I ask which of 10 sheets that contain selenium has an electron affinity of 5.77 eV, within 0.08 eV, and calculate the electron affinity one candidate at a time with rev-vdW-DF2 in VASP.

The table gives the band gap of every candidate, as obtained in earlier calculations.

```json
[
  {"candidate": "Ge4SeS3", "form": "single layer", "band gap (eV)": 1.138},
  {"candidate": "WSe2", "form": "turned 180°, Se over Se", "band gap (eV)": 1.473},
  {"candidate": "GaIn3Se3S", "form": "single layer", "band gap (eV)": 1.445},
  {"candidate": "Ge3SnSe4", "form": "2 layers", "band gap (eV)": 0.904},
  {"candidate": "Pt2Se3S", "form": "2 layers", "band gap (eV)": 0.341},
  {"candidate": "GeSnSe4", "form": "single layer", "band gap (eV)": 0.189},
  {"candidate": "HfSn2Se5S", "form": "single layer", "band gap (eV)": 0.294},
  {"candidate": "Zr2Se3S", "form": "single layer", "band gap (eV)": 0.471},
  {"candidate": "AlIn2Se3", "form": "single layer", "band gap (eV)": 1.851},
  {"candidate": "MgIn2Se4", "form": "single layer", "band gap (eV)": 0.696}
]
```

I guide the selection by a trend seen in earlier results for sheets that contain selenium: a larger band gap mostly comes with a smaller electron affinity.

I start with Zr2Se3S, whose electron affinity comes out as 5.37 eV.

The value lies below the target, so I select GeSnSe4, with a smaller band gap of 0.189 eV. I find 5.75 eV.

I therefore take this crystal as the one I was looking for, since its result meets the target within the tolerance. In total I made two runs.